Which of 12 point defects in crystals that contain arsenic has a defect formation energy of 3.47 eV within 0.10 eV? Candidates calculated in turn with PET-OMAD-S+D3(BJ) using UPET 0.3.1. Outward shift of the neighbours for each candidate, from earlier calculations:

<table>
<tr><th>candidate</th><th>crystal structure</th><th>defect</th><th>mean outward shift of neighbours (Å)</th></tr>
<tr><td>Sb2As2Te3Se3</td><td>R3m</td><td>Sb vacancy (site 1 of 2), cell of 29 atoms</td><td>-0.148</td></tr>
<tr><td>In2AsP</td><td>Pm</td><td>As vacancy (site 3 of 3), cell of 23 atoms</td><td>-0.272</td></tr>
<tr><td>Ga3AlAs4</td><td>P3m1</td><td>Ga-on-Al antisite, cell of 32 atoms</td><td>-0.002</td></tr>
<tr><td>Al4SbAs2P</td><td>Pm</td><td>Al vacancy (next to 3 As and 1 Sb), cell of 31 atoms</td><td>-0.342</td></tr>
<tr><td>GaB3SbAs3</td><td>Pmm2</td><td>B-on-As antisite (site 2 of 3), cell of 32 atoms</td><td>-0.308</td></tr>
<tr><td>PtSbAs</td><td>P2_13</td><td>As-on-Pt antisite, cell of 48 atoms</td><td>0.097</td></tr>
<tr><td>Ga2SbAs</td><td>P-4m2</td><td>Ga vacancy, cell of 31 atoms</td><td>-0.397</td></tr>
<tr><td>Ca3Ag3AsP2</td><td>P-62m</td><td>Ag vacancy, cell of 26 atoms</td><td>-0.030</td></tr>
<tr><td>AlIn5As6</td><td>Cm</td><td>As-on-In antisite (site 1 of 5), cell of 36 atoms</td><td>-0.078</td></tr>
<tr><td>Ga4As3P</td><td>Amm2</td><td>As vacancy (site 1 of 2), −1.5% biaxial strain in the (001) plane, cell of 47 atoms</td><td>-0.367</td></tr>
<tr><td>Al2In3As2P3</td><td>Cm</td><td>In vacancy (site 1 of 3), cell of 29 atoms</td><td>-0.478</td></tr>
<tr><td>AlGa2As3</td><td>Cm</td><td>Al vacancy (site 1 of 2), cell of 23 atoms</td><td>-0.239</td></tr>
</table>

Earlier results for point defects in crystals that contain arsenic show that a larger outward shift of the neighbours mostly goes with a lower defect formation energy. This guides the choice of candidates here.

Run 1, the Ag vacancy in Ca3Ag3AsP2: defect formation energy 0.72 eV.

To bring the result up, the In vacancy in Al2In3As2P3 is calculated next, with a smaller outward shift of the neighbours of -0.478 Å. It gives 3.53 eV.

This is the crystal sought. Search closed.